At which pressure does the volume per atom of CaLaTi2O6 (Fm-3m) come to 11.814 Å³, within 0.020 Å³? This was determined from PBE calculations in CP2K 2026.2. The available settings are limited to 0, 1.5, 3, 4.5 and 6 GPa.

The initial run was done at 0 GPa and yields 12.098 Å³. The value so far is too high. Since pressure lowers the volume per atom, the next run uses 3 GPa, which gives 11.906 Å³. From a straight line through the two most recent results, the target should be met near 4.4 GPa. The run was made at 4.5 GPa, the nearest possible setting, giving 11.816 Å³. The target of 11.814 Å³ is thus met within tolerance, and the search stops here.

For reference, the complete set of runs is given below, in the order in which they were performed.

| pressure (GPa) | volume per atom (Å³) |
|---|---|
| 0 | 12.098 |
| 3 | 11.906 |
| 4.5 | 11.816 |